**Finding a crystal with the wanted formation energy among crystals of space group P2/m**

Among 11 crystals of space group P2/m, we want one whose formation energy comes to -2.0732 eV/atom, within 0.0600 eV/atom. Calculations run one candidate at a time with r2SCAN+D3(BJ) in the unnamed code. Below is the mean nearest-neighbour distance of each candidate, as found in earlier calculations.

| candidate | mean nearest-neighbour distance (Å) |
|---|---|
| SiGeSn2O8 | 1.87 |
| ZrTaSn2Se8 | 2.65 |
| Sb4Te4SeS | 2.95 |
| TaPtTe4 | 2.73 |
| Bi4Te4SeS | 3.03 |
| GeSeS | 2.46 |
| Hf3TaSe6S2 | 2.58 |
| Bi4Te3S3 | 2.85 |
| HfSeS | 2.58 |
| HfPtSe4 | 2.57 |
| SiSeS | 2.36 |

For crystals of space group P2/m, earlier calculations suggest that the mean nearest-neighbour distance and the formation energy tend to rise together: a larger mean nearest-neighbour distance mostly means a higher formation energy. That guides which candidate to try.

Our first calculation is for ZrTaSn2Se8 and gives -0.8033 eV/atom. The result is too high, so the next mean nearest-neighbour distance should be smaller. SiGeSn2O8 has 1.87 Å. It gives -2.0650 eV/atom. That fits the target of -2.0732 eV/atom, so this crystal is the answer.